Finding a crystal with a given transverse speed of sound among crystals with the rock-salt structure

The goal is a transverse speed of sound of 4.60 km/s, within 0.09 km/s, among 9 crystals with the rock-salt structure. Each candidate is calculated in turn, using PBE+D3 in CP2K 2026.2.

Below, each candidate is listed with its mean nearest-neighbour distance from earlier calculations.

```
candidate  mean nearest-neighbour distance (Å)
AgCl                                     2.772
AgBr                                     2.887
GaN                                      2.130
CdO                                      2.386
RbCl                                     3.373
CdSe                                     2.845
CdS                                      2.730
NaCl                                     2.841
LiCl                                     2.547
```

Earlier results for crystals with the rock-salt structure show that those with a larger mean nearest-neighbour distance mostly have a lower transverse speed of sound. This guides the choice of candidates.

A first run on LiCl yields 3.41 km/s. Too low. Moving to a smaller mean nearest-neighbour distance, we try GaN (2.130 Å) and get 4.56 km/s. With this result, the crystal that was looked for is found after two runs.